**A target mean nearest-neighbour distance among crystals that contain cadmium**

Among 8 crystals that contain cadmium, we looked for one with a mean nearest-neighbour distance of 2.82 Å, allowing 0.03 Å, and evaluated the candidates one by one with PBEsol in VASP. For each candidate the mean atomic mass was known beforehand, as the table shows.

```
candidate     structure  mean atomic mass (u)
MgCd2HgO4           R3m                    64
ScCd4              I4/m                    99
Zn2Be3Cd2Te7        R3m                    91
Cd6TeS5            P31m                    80
Mg2CdO3          P6_3mc                    35
Zn4CdSe5          I-4m2                    77
CdHgO2              R3m                    86
Cs2CdTe2O6         R-3m                    66
```

In earlier results for crystals that contain cadmium, the mean nearest-neighbour distance was mostly larger where the mean atomic mass was higher. The search uses this as a guide.

We started with Zn4CdSe5, which gives 2.46 Å.

Too low, so a higher mean atomic mass was needed next. ScCd4, with a mean atomic mass of 99 u, yields 2.96 Å.

A straight line through the last two results puts the target at a mean atomic mass of about 93 u. Of the remaining candidates, Zn2Be3Cd2Te7 (91 u) comes nearest, and it gives 2.53 Å.

Taken together, the results so far and the rule guiding the search place the wanted crystal at a mean atomic mass between 91 u and 99 u, but none of the remaining untried candidates falls in that range. The closest result was that of ScCd4, at 2.96 Å, so the search ends here after three runs without a match.